The density of CdTe (wurtzite) depends on the pressure. We look for the pressure at which it equals 5.721 g/cm³, within 0.010 g/cm³. All runs use PBE in Quantum ESPRESSO. The calculations are limited to the settings 0, 0.5, 1 and 1.5 GPa.

Start with a run at 0 GPa. This gives 5.503 g/cm³. Physics helps here: pressure raises the density. The current value is too low. So we move to 1 GPa. Its result is 5.651 g/cm³.

A linear estimate from the last two runs gives about 1.47 GPa. The nearest setting we can use is 1.5 GPa. There the value is 5.720 g/cm³. The value matches the target within the tolerance. The search is complete after three runs.

The table below lists all runs described above. They appear in the order in which they were made.

| pressure (GPa) | density (g/cm³) |
|---|---|
| 0 | 5.503 |
| 1 | 5.651 |
| 1.5 | 5.720 |